## Energy above the bulk across sheets that contain iodine: search for a target value

Which of 12 sheets that contain iodine has an energy above the bulk of 0.474 J/m², within 0.030 J/m²? The energy above the bulk is calculated with PBE+D3(BJ) in VASP, one candidate at a time. Earlier calculations give the mean nearest-neighbour distance of each candidate:

| candidate | form | mean nearest-neighbour distance (Å) |
|---|---|---|
| MoAsI | single layer | 2.648 |
| CuI | 3 layers | 2.594 |
| WPI | single layer | 2.563 |
| Ni3CuI8 | 2 layers | 2.700 |
| Sr2CuI2O2 | 3 layers | 2.564 |
| PdPtAsI | 3 layers | 2.558 |
| LaIO | 2 layers | 2.750 |
| NdIO | single layer | 2.686 |
| CdIBr | 4 layers | 2.881 |
| YCI | 2 layers | 2.246 |
| ZrPI | single layer | 2.702 |
| SbAsI6 | single layer | 2.897 |

Guiding the choice is a trend from earlier results for sheets that contain iodine: those with a larger mean nearest-neighbour distance mostly have a lower energy above the bulk. For CdIBr, the first candidate, the energy above the bulk is 0.233 J/m². Too low. Turning to a smaller mean nearest-neighbour distance, the next candidate is ZrPI (2.702 Å), which gives 0.476 J/m². The search ends here, after two runs: this crystal meets the target, 0.474 J/m².